The aim of this part of the work was to locate the biaxial strain in the (11-20) plane for which the volume per atom of Mn4SiGe3 (R3) equals 12.52 Å³ within a tolerance of 0.06 Å³. The calculations were carried out with PET-OMat-S in UPET. Since runs are possible only at -3, -1.5, 0, +1.5 and +3 %, the answer is restricted to these values.

An initial calculation at 0 % yields 13.17 Å³. It is known that stretching a crystal usually gives it more volume. As the current result was too high, this pointed to -1.5 % as the next setting, and the run there gave 12.85 Å³.

Drawing a straight line through the last two points suggests that the target is reached at roughly -3.0 %. At the nearest available setting, -3 %, the calculation yields 12.56 Å³. This value lies within the tolerance, so the search was complete after three runs.